Search over biaxial strain in the (001) plane for a chosen in-plane stress of InTe2 (P-3m1)

For InTe2 (P-3m1) we search for the biaxial strain in the (001) plane that gives an in-plane stress of 1.09 GPa within 0.10 GPa. Each run is a PBE calculation in GPAW. Runs are possible only at -2, -1, +1 and +2 %.

Starting point: -1 %, which gives -0.63 GPa.
The value so far is too low. Since more stretching needs more tensile stress, the next setting to try is +2 %, which gives 1.13 GPa.
This is close enough to the target of 1.09 GPa, and the search stops after two runs.
Interpolation between our runs puts the exact value of 1.09 GPa at roughly +1.93 %.